The task is to determine the pressure at which the mean nearest-neighbour distance of MgCO3 (R-3c) reaches 1.4397 Å, within 0.0010 Å. This is addressed by calculations with PBEsol in VASP. Calculations are available only at the following settings: 0, 3, 6 and 9 GPa.

At 0 GPa, the initial run gives 1.4538 Å. At this stage the result is too high. It is known that pressure usually brings the atoms closer together. The search therefore moves to 3 GPa, where the value is 1.4479 Å. Drawing a straight line through the two most recent results gives an estimate of about 7.2 GPa. At 6 GPa, the nearest setting available, the value is 1.4425 Å. The last step went in the right direction but not far enough. The next run, at 9 GPa, gives 1.4376 Å. The neighbouring settings 6 GPa and 9 GPa give results on either side of 1.4397 Å, and both miss the tolerance. The best available setting is therefore 9 GPa, with 1.4376 Å. On a straight line between the two results, the target corresponds to about 7.7 GPa.

The table below lists each run described above, in the order performed.

\begin{tabular}{lr}
\hline
pressure (GPa) & mean nearest-neighbour distance (Å) \\
\hline
0 & 1.4538 \\
3 & 1.4479 \\
6 & 1.4425 \\
9 & 1.4376 \\
\hline
\end{tabular}